Selection by effective hole mass among crystals that contain selenium

Among 8 crystals that contain selenium, the one with an effective hole mass of 0.575 mₑ, within 0.030 mₑ, is sought. Candidates are calculated one after another with r2SCAN, using GPAW 26.7.0. Before these calculations, the structures had been relaxed with PBE.

The minimum direct gap of each candidate, known from earlier calculations, is listed in the following table.

```
candidate,structure,minimum direct gap (eV)
In2SeS,Pmn2_1,1.79
Mg2ZnCdSe4,P4mm,1.00
Ge6SnTe6Se,Cm,0.52
GaCuSe2,I-42d,0.32
Mg3Se2S,P3m1,3.26
Al2SeS,Pmn2_1,2.08
Ge4Se5S3,C2,2.25
GeSe2,I-42d,2.06
```

Previous results for crystals that contain selenium show minimum direct gap and effective hole mass rising together in most cases, those with a larger minimum direct gap having a larger effective hole mass. This was used to direct the search. Al2SeS is calculated first and gives 0.975 mₑ. Since the result is too high, Mg2ZnCdSe4 is chosen next for its smaller minimum direct gap of 1.00 eV. Its calculated value is 0.445 mₑ. The result lies below the target, so In2SeS, whose minimum direct gap is larger at 1.79 eV, is calculated next. It yields 0.679 mₑ. The search ended without a result. On the evidence of the computed values and the rule that guided the selection, the sought crystal would have a minimum direct gap between 1.00 eV and 1.79 eV, but none of the remaining untried candidates falls within that range. The closest value obtained was that of In2SeS, at 0.679 mₑ.